Question: at what biaxial strain in the (001) plane is the minimum direct gap of CsLiSnN2 (P-4m2) equal to 1.396 eV, within 0.010 eV? Method: G0W0@PBE calculations with ABINIT 10.8.3. Before these calculations, the structures had been relaxed with a different method, PBEsol. The choice is limited to -0.5, 0, +0.5 and +1 %, the only settings at which runs can be made.

The search begins at 0 %, which gives 1.423 eV. The value is too high. With only one run we cannot yet tell which direction lowers it, so a second run follows at -0.5 %: 1.480 eV. Since the result got worse, the next run goes the other way, to +1 %, which gives 1.308 eV. Since the target falls between the runs at 0 % and +1 %, the next run is at +0.5 %, in between: 1.367 eV. The target of 1.396 eV lies between the results for 0 % and +0.5 %, yet both miss the tolerance. We therefore report 0 %, the closer one, with 1.423 eV. Drawing a line between the two results, we would reach the target near +0.24 %.